We sought the strain along the line at right angles to a shortest lattice vector under uniaxial stress at which ZrPtS4 (single layer) had an ionisation energy of 6.02 eV, within 0.01 eV, and answered the question with PBE in GPAW 26.7.0. Calculations could be performed at -2, -1, 0, +1 and +2 %, and at these settings alone.

At 0 %, the first calculation yielded 6.09 eV.

The value was too high. Since one run alone did not indicate the direction, a second one followed at -1 %, giving 6.02 eV.

Since the value was within the tolerance, the search concluded, having required two runs in all.